Which of the crystals that contain phosphorus has the wanted longitudinal speed of sound

Which of 10 crystals that contain phosphorus comes to a longitudinal speed of sound of 4.3 km/s, give or take 0.1 km/s? To find out, PET-OMat-S calculations in UPET are run for one candidate at a time.

The following table lists the candidates with the mean atomic mass of each, taken as known.

```
candidate   structure  mean atomic mass (u)
Al6AsP5            Cm                 32.64
In3AsPN          P3m1                 77.39
GaP          wurtzite                 50.35
GaFe2P           P2_1                 53.10
Ga4SbAs2P        Amm2                 72.68
Mn3Pd3AsP2        P-6                 68.99
Zn2Ge2As3P         C2                 66.47
Al3GaP2N2          Pm                 30.08
In4Sb2AsP       P-42m                101.09
Li2NiP2O7        Imma                 20.54
```

The choice is guided by earlier results for crystals that contain phosphorus, in which the longitudinal speed of sound mostly falls as the mean atomic mass rises.

1. First to be calculated is In4Sb2AsP, which comes out at 3.7 km/s.
2. Since the result lies below the target, the next candidate should have a lower mean atomic mass. The crystal Ga4SbAs2P, with 72.68 u, gives 4.6 km/s.
3. By a linear estimate from the last two results, the target corresponds to a mean atomic mass near 82.15 u. The closest remaining candidate is In3AsPN (77.39 u), which yields 4.3 km/s.

The value is close enough to the target of 4.3 km/s, so the search ends with this crystal.